Calculations with PBEsol in Quantum ESPRESSO 7.5 are used to determine the strain along [0001] under uniaxial stress at which B2SbAs (R3m) has a density of 5.767 g/cm³, to within 0.005 g/cm³. It should be kept in mind that the calculations were restricted to -0.75, 0, +0.75 and +1.5 %.

The search opens with a run at +0.75 %, which gives 5.736 g/cm³. The current value is too low, and the physics offers a clear guide here: stretching a crystal usually lowers its density. Following this, the search turns to 0 %, where the value is 5.768 g/cm³. This result, 5.768 g/cm³ at 0 %, is within the tolerance, so 0 % is the answer.